The effective electron mass across crystals of space group Pmm2 that contain sulfur and the search for a target value

Which of 10 crystals of space group Pmm2 that contain sulfur reaches an effective electron mass of 0.105 mₑ within 0.010 mₑ? We answer this by calculating each candidate in turn with r2SCAN in GPAW.

Previous calculations supply the minimum direct gap for each candidate, listed here.

```
candidate	minimum direct gap (eV)
CdPbSeS	1.60
ScCuSeS	1.86
NaAlTeS	0.91
GaCuSeS	0.50
AlCuSeS	1.52
MgCdHg2S4	1.10
Pb2TeS	0.79
HgPbSeS	1.21
Be3HgSe2S2	1.91
Cd4TeSe2S	0.82
```

Earlier work on crystals of space group Pmm2 that contain sulfur shows the effective electron mass mostly rising together with the minimum direct gap, so candidates with a larger minimum direct gap are expected to have a larger effective electron mass. HgPbSeS comes first and gives 0.257 mₑ. The result exceeds the target. We therefore pick NaAlTeS, whose minimum direct gap is smaller at 0.91 eV, and obtain 0.274 mₑ. Against expectation from the minimum direct gap, the value for NaAlTeS lies further from the target. We carry on with the search. Since the value lies above the target, we choose a smaller minimum direct gap and calculate GaCuSeS (0.50 eV), which gives 0.111 mₑ. That matches the target of 0.105 mₑ, and the search stops after three runs.